To identify, among 10 crystals of space group R-3, a crystal with a minimum direct gap of 1.4 eV to within 0.2 eV, HSE06@PBE calculations in GPAW are carried out for one candidate after another. The geometries used here are those obtained from an earlier relaxation with PBE.

The following table lists the known mean atomic mass of all candidates.

| candidate | mean atomic mass (u) |
|---|---|
| ZnSiCl6 | 38 |
| GeSn3O8 | 46 |
| Ba2ZnB6O12 | 28 |
| LaTaPb2O6 | 83 |
| C | 12 |
| NaSbO3 | 39 |
| Ba2TaSbS6 | 77 |
| LiSbO3 | 35 |
| KSbO3 | 42 |
| GaInS3 | 56 |

Among crystals of space group R-3, a higher mean atomic mass has generally gone together with a smaller minimum direct gap in earlier results. The search makes use of this.

First in line is NaSbO3, with a calculated minimum direct gap of 4.5 eV.

As the result exceeds the target, the next candidate should have a higher mean atomic mass. Ba2TaSbS6, with 77 u, yields 1.3 eV.

This crystal therefore meets the requirement, and the search is complete.